The task is to pick, from 13 crystals that contain sulfur, a crystal whose density is 4.164 g/cm³, give or take 0.200 g/cm³. Each candidate is calculated in turn with PET-OMat-S, using UPET 0.3.1. Before we start, it helps to look at the known mean atomic mass of each candidate, listed below.

```
candidate     structure  mean atomic mass (u)
Sr2SeS             R-3m                    72
GaIn2Te2S2           Pm                    88
MgZn2CdSeS3          Cm                    55
BaCrTeS            Pmm2                    87
ZnS            P4_2/mnm                    49
ZnCd3SeS3          P3m1                    72
HgS           rock salt                   116
AgGaS2           I4/mcm                    60
Hg4TeSeS2            P1                   134
Cd3SeS2            P3m1                    80
Ni2Pd2Te2SeS       P3m1                    87
ZnHgS2              R3m                    83
Li2GePbS4          C2/m                    53
```

Among crystals that contain sulfur, a higher mean atomic mass mostly goes together with a higher density, as earlier results show. This gives us a useful hint for choosing the next candidate.

1. We start with BaCrTeS, whose density comes out as 4.916 g/cm³.
2. Since the value exceeds the target, the next candidate should have a lower mean atomic mass. The calculation for Sr2SeS, whose mean atomic mass is 72 u, gives 4.021 g/cm³.

This falls within the tolerance, so the search is complete after two runs, and this crystal is our answer.